At which pressure does the minimum direct gap of SiO2 (I-42d) come to 8.21 eV, within 0.05 eV? We answer this with HSE06@PBE calculations in GPAW. We take the crystal structures as relaxed with PBEsol and do not relax them again. Runs are available at 0, 2, 4 and 8 GPa and at no other setting.

At 0 GPa, the first calculation yields 7.63 eV.

With the first run at an end setting already too low, the search continues in the one direction left open. It tries 4 GPa and obtains 8.23 eV.

That meets the target of 8.21 eV within the tolerance, and the search stops after two runs.